For InBi (P4/nmm) I look for the share of In replaced by Ge that brings the lattice parameter a to 4.884 Å, give or take 0.001 Å, using LDA in SIESTA 5.4.2. The settings available to me are 0, 6.25, 12.5 and 25 %, and no others.

At 12.5 % the first run gives 4.898 Å.

Too high. With a single run I cannot tell the direction, so I make a second run at 0 %, which gives 4.884 Å.

Close enough to 4.884 Å. I stop the search after two runs.